**Finding the pressure that gives In3SbP2 (I-4m2) a target mean nearest-neighbour distance**

At which pressure does the mean nearest-neighbour distance of In3SbP2 (I-4m2) reach 2.5492 Å, within 0.0030 Å? Calculations with PBEsol in VASP 6.6.1 answer this. Keep in mind that the crystal can be computed at 0, 1.5, 3 and 4.5 GPa only.

The search begins with a run at 0 GPa, which gives 2.6090 Å. It is known that pressure usually brings the atoms closer together. Since the value so far is too high, this points the search toward 1.5 GPa, and that setting gives 2.5870 Å. From a straight line through the two latest points, the target should be near 4.1 GPa. At 4.5 GPa, the nearest possible setting, we get 2.5498 Å. Since this value lies within the tolerance, no further run is needed.